This memo reports a search for the biaxial strain in the (0001) plane at which VSeS (P-6m2) has a maximum atomic spin moment of 0.642 μB, to within 0.010 μB. All runs use PBE+D3(BJ) in VASP. Only the following settings can be checked: -2, -1, 0, +1 and +2 %.

The first run, at +2 %, gives 0.854 μB. The first run used the setting at one end of the range, and its value came out too high. Only settings on one side remain, so +1 % is next. It gives 0.814 μB. Continuing in the same direction to -1 % yields 0.694 μB. On a linear estimate the target lies at about -1.9 %. Running at the nearest available setting, -2 %, yields 0.639 μB. That is within tolerance of the target, so the search stops here.